Selecting from crystals that contain aluminium by band gap

Which of 9 crystals that contain aluminium has a band gap of 3.757 eV within 0.100 eV? The band gap is calculated with HSE06@PBE in GPAW, one candidate at a time. The calculations use structures previously relaxed with PBE. Known values of mean atomic mass for the candidates are given below.

```
candidate             mean atomic mass (u)
GaAlP2 (P-4m2)                          40
CsAlO2 (Fd-3m)                          48
AlTlH4 (I-4m2)                          39
AlBiO4 (P3_121)                         50
Al4Si2GeSnO14 (Cm)                      26
Al2Ga2As3P (Cm)                         56
AlGa2Sb2P (Imm2)                        73
AlGa3As2P2 (Amm2)                       56
Zn4AlInO7 (P6_3/mmc)                    40
```

For crystals that contain aluminium, earlier results indicate that the band gap is mostly smaller where the mean atomic mass is higher. This guides the choice.

The search begins with CsAlO2, with a band gap of 5.939 eV.

Too high. The next candidate has a higher mean atomic mass: AlGa2Sb2P, at 73 u, gives 0.718 eV.

The value falls short of the target, so AlBiO4, with a lower mean atomic mass of 50 u, comes next and gives 2.801 eV.

After three runs, the search (target: 3.757 eV) ended without a match. The results and the guiding rule point to a mean atomic mass between 48 u and 50 u, yet no remaining candidate lies in that interval. The closest result was 2.801 eV, for AlBiO4.